GPAW calculations with PBE guide the search. The target is a volume per atom of 12.647 Å³ for Y2TaNbO8 (C2), within 0.020 Å³. We vary the strain along [010] under uniaxial stress. Our data set gives results at -3, -1.5, 0, +1.5 and +3 % only.

We begin with 0 %. This gives 12.471 Å³. Our current result is too low. Because stretching a crystal usually gives it more volume, we choose +1.5 % next. That run gives 12.579 Å³. The linear estimate from the last two runs is about +2.4 %. The nearest setting we can use is +3 %. The result is 12.695 Å³. We find no suitable setting. The target of 12.647 Å³ falls between the results for the neighbouring settings +1.5 % and +3 %. Both lie outside the tolerance. Of the two, +3 % comes closest with 12.695 Å³. Interpolating in a straight line, we estimate the target at about +2.4 %.